# A search over the biaxial strain in the (010) plane for a target minimum direct gap in Nb2O5 (Pbam)

The aim is a minimum direct gap of 2.562 eV for Nb2O5 (Pbam), within 0.008 eV, by changing the biaxial strain in the (010) plane. Each setting was calculated with PBE, using GPAW 26.7.0. Since the calculations can only be done at -0.75, 0, +0.75 and +1.5 %, the question really comes down to which of these settings gets closest.

Starting at +1.5 %, the value is 2.462 eV. Starting at an extreme setting has a useful consequence here: the value was too low, so every remaining candidate lies on the same side. The next run used 0 % and returned 2.535 eV. The last two points, joined by a straight line, hit the target at about -0.55 %. The nearest setting to that is -0.75 %, which comes out at 2.577 eV. No setting hits the target. The results for -0.75 % and 0 %, which are neighbours in the range, bracket 2.562 eV, but neither is within the tolerance. The closer of the two is -0.75 %, at 2.577 eV. A straight line between them reaches 2.562 eV at about -0.48 %.